For Ta3AlCo6Ir2 (Cm), we search for the pressure that gives a density of 13.68 g/cm³ within 0.03 g/cm³. The calculations use PET-OMat-S in UPET. The available settings are 0, 3, 6 and 12 GPa, and no others.

At 6 GPa, the first run yields 13.83 g/cm³. The value so far is too high. Since pressure raises the density, the next run moves to 3 GPa, which gives 13.67 g/cm³. With this value inside the tolerance, no further run is needed.